The target is a density of 8.930 g/cm³ for Hf2Ti2NbN5 (Imm2), with a tolerance of 0.030 g/cm³. The setting varied is share of N replaced by C, and each point is calculated with SevenNet-0 in SevenNet. No settings other than 0, 40, 60, 80 and 100 % can be run.

At 60 %, the first calculation yields 9.053 g/cm³. The value is above the target. To see the direction of change, the next run is at 100 %, which gives 8.795 g/cm³. A straight line through the last two runs reaches the target at about 79 %. The nearest available setting is 80 %, which gives 8.929 g/cm³. This is within the tolerance, so the search ends after three runs.